At which shear strain between [1-100] and [11-20] does the band gap of HfSeS (P3m1) come to 0.393 eV, within 0.010 eV? LDA calculations in Quantum ESPRESSO were used to find out. The crystal structures had been relaxed with PBE+D3(BJ) beforehand. Runs were possible only at 0, +1.5, +3 and +4.5 %.

The first run, at 0 %, gave 0.465 eV. The initial setting was at one end of the range, and the result was too high. All remaining candidates lay on one side of it. The next run used +3 % and gave 0.317 eV. A linear estimate from the last two results put the target at about +1.5 %. The run was made at +1.5 %, the closest setting, and gave 0.392 eV. This satisfied the target value, 0.393 eV, within the tolerance. The search was stopped after three runs.